Matching a required volume per atom within crystals of three elements

The task is to find, among 11 crystals of three elements, one whose volume per atom equals 28.7 Å³ within 0.7 Å³. Each candidate is calculated in turn with SevenNet at the SevenNet-l3i5 level. Known values of the mean atomic mass are given for all candidates in the following table.

<table>
<tr><th>candidate</th><th>structure</th><th>mean atomic mass (u)</th></tr>
<tr><td>SrCd2As2</td><td>P-3m1</td><td>92.46</td></tr>
<tr><td>Ta2Nb4S15</td><td>Cm</td><td>57.83</td></tr>
<tr><td>Mg2Cd3O5</td><td>C2/m</td><td>46.58</td></tr>
<tr><td>Ge2OF5</td><td>C2/m</td><td>32.03</td></tr>
<tr><td>In2CO</td><td>R3m</td><td>64.41</td></tr>
<tr><td>NaLi4F5</td><td>I4/mmm</td><td>14.57</td></tr>
<tr><td>Ge4Se7S</td><td>C2</td><td>72.95</td></tr>
<tr><td>SiGeSn</td><td>Pmna</td><td>73.14</td></tr>
<tr><td>Fe2Ni3Ag3</td><td>P4mm</td><td>76.42</td></tr>
<tr><td>TaNO</td><td>C2/m</td><td>70.32</td></tr>
<tr><td>Pb2SeS</td><td>P4/mmm</td><td>131.36</td></tr>
</table>

Earlier results for crystals of three elements show that a higher mean atomic mass mostly goes with a larger volume per atom. This is used to guide the choice of candidates.

The first candidate is SrCd2As2, and its volume per atom comes out as 26.6 Å³.

Since the result is too low, a higher mean atomic mass is required. The candidate Pb2SeS (131.36 u) gives 28.6 Å³.

This is the crystal that was sought, and the search ends after two runs.